Target: a Young's modulus of 85.6 GPa, within 10.0 GPa. Candidates: 11 crystals of space group P3m1 that contain nitrogen. Each is calculated in turn with PET-OMAD-S in UPET 0.3.1. Volume per atom for each candidate, from earlier calculations:

```
candidate    volume per atom (Å³)
Ga2InSbN2                  16.816
Ga3In3As2N4                16.948
ZrHf2CN2                   11.828
Nb2MoCN2                   10.520
Al2Ga4P3N3                 15.093
ScIn2N3                    15.049
TiTaNbN3                   10.104
AlGaInN3                   12.399
Al2InN3                    12.079
AlBN2                       8.219
Zr2MoC2N                   11.541
```

For crystals of space group P3m1 that contain nitrogen, earlier results indicate that the Young's modulus is mostly lower where the volume per atom is larger. The search uses this to decide which candidate to try. The search starts with AlBN2. The result is 346.7 GPa. This is too high. The next candidate is Al2Ga4P3N3, whose volume per atom is larger, at 15.093 Å³. It gives 142.7 GPa. Too high, so the search moves to a larger volume per atom. Ga2InSbN2 has 16.816 Å³ and gives 53.6 GPa. Status: no match. Expected volume per atom range: 15.093 Å³ to 16.816 Å³, from the results so far and the search rule. Untried candidates in this range: none. Closest result: Ga2InSbN2, with 53.6 GPa.